Our task is to find, among 14 crystals that contain silicon, a crystal with a minimum direct gap of 3.103 eV, within 0.100 eV. Each candidate is calculated in turn with HSE06, using the unnamed code. The following table summarises the formation energy for all candidates, as obtained in earlier calculations.

| candidate | formation energy (eV/atom) |
|---|---|
| Li2CdSiTe4 (I-42m) | −0.6385 |
| CdCu2SiSe2S2 (Fmm2) | −0.5905 |
| Ag2SiTe3 (Cmc2_1) | −0.1652 |
| LiCdAgSiS4 (I-4) | −0.8360 |
| Si3P4 (P6_3/m) | 0.0633 |
| SiGe2SnO8 (Immm) | −1.8800 |
| Cu2HgSiTeSeS2 (Cm) | −0.4016 |
| SrCu2SiS4 (I-42m) | −1.0458 |
| In2CdSiO6 (R-3) | −1.7436 |
| Ti2SiGeO8 (I-4m2) | −2.5914 |
| ZnAg2SiSe2S2 (C2) | −0.5318 |
| MgCu2SiSe2S2 (Fmm2) | −0.7664 |
| Li2ZnSiSe2S2 (C2) | −1.0375 |
| Lu2CdSiO6 (R-3) | −2.7953 |

Earlier results for crystals that contain silicon show that those with a higher formation energy mostly have a smaller minimum direct gap, and this guides our choice among the candidates.

Beginning with CdCu2SiSe2S2, we find a minimum direct gap of 1.885 eV. As the last result is too low, we pick Li2ZnSiSe2S2, whose formation energy of −1.0375 eV/atom is lower, and find 3.481 eV. A linear estimate from the last two results places the target near a formation energy of −0.9316 eV/atom. Among those left, LiCdAgSiS4 comes closest with −0.8360 eV/atom, and the calculation gives 3.124 eV. With this result inside the tolerance, we have found the crystal we were looking for.